### Tuning the band gap of Ga2B2AsN3 (Pmm2) by pressure

We searched for the pressure that brought the band gap of Ga2B2AsN3 (Pmm2) to 0.56 eV, to within 0.03 eV, using rVV10 calculations in VASP 6.6.1. Only a fixed set of settings was available for the simulations: 0, 1, 2, 3 and 4 GPa.

A first calculation at 0 GPa yielded 0.96 eV.

An extreme setting opened the search and produced a value above the target. The next step therefore went the only way left, to 1 GPa, where the result was 0.80 eV.

That step went the right way but not far enough, so the next run was at 2 GPa, further on. It gave 0.66 eV.

The last two runs, joined by a straight line, pointed to roughly 2.7 GPa. At 3 GPa, the closest setting on offer, the result was 0.55 eV.

That was close enough to 0.56 eV, and the search ended after four runs.